We look for the strain along [11-20] under uniaxial stress that brings the volume per atom of NbMoS4 (P-6m2) to 17.124 Å³, with a tolerance of 0.010 Å³, using GFN1-xTB calculations in tblite. The set of available settings is limited to -0.75, 0, +0.75 and +1.5 %.

Starting at 0 %, we obtain 17.040 Å³. At this stage the value is too low. We know that stretching a crystal usually gives it more volume, so we move to +1.5 % and obtain 17.194 Å³. A linear estimate from the last two runs puts the target at about +0.82 %. The nearest setting we can use is +0.75 %, giving 17.118 Å³. As this falls within the tolerance, we stop the search, having made three runs in total.